Screening crystals of space group R-3m for a chosen density of states near the Fermi level

This search covers 11 crystals of space group R-3m. The target is a density of states near the Fermi level of 1.3 states/eV per atom, within 0.1 states/eV per atom, and each candidate gets its own PBEsol run in Elk 10.4.9. Geometries were taken from an earlier relaxation with r2SCAN. The table lists the known mean atomic mass of every candidate.

```
candidate  mean atomic mass (u)
GaInSb2                  107.02
IrRu                     146.64
PtIr                     193.65
ReB3                      54.66
ZrNbC2                    52.04
NbVC2                     41.97
Zr2C                      64.82
TiVSi2                    38.74
ZrMoN2                    53.80
Ca2N                      31.39
Ta2WB6                    67.84
```

Earlier results for crystals of space group R-3m show that a higher mean atomic mass mostly goes with a higher density of states near the Fermi level. This guides the choice. The search begins with TiVSi2. The result is 0.7 states/eV per atom. Since the result is too low, the next candidate has a higher mean atomic mass: IrRu, at 146.64 u, giving 0.9 states/eV per atom. This is too low, so we pick a crystal with a higher mean atomic mass: PtIr, at 193.65 u. It gives 1.3 states/eV per atom. This is the crystal we wanted. We stop here.